### Finding the biaxial strain in the (110) plane that gives MgO (rock salt) the wanted band gap

At which biaxial strain in the (110) plane does the band gap of MgO (rock salt) reach 4.67 eV, within 0.03 eV? We answer this with calculations using PBEsol in Elk. The available settings are -1, 0, +1 and +2 %, and runs can only be done at these values.

The first run, at +2 %, gives 4.25 eV.

Here is what we know so far: the first run used the end of the range, and its value is too low. The remaining settings all lie on one side of it. Trying 0 % next, we get 4.66 eV. This falls within the tolerance, so the search is finished.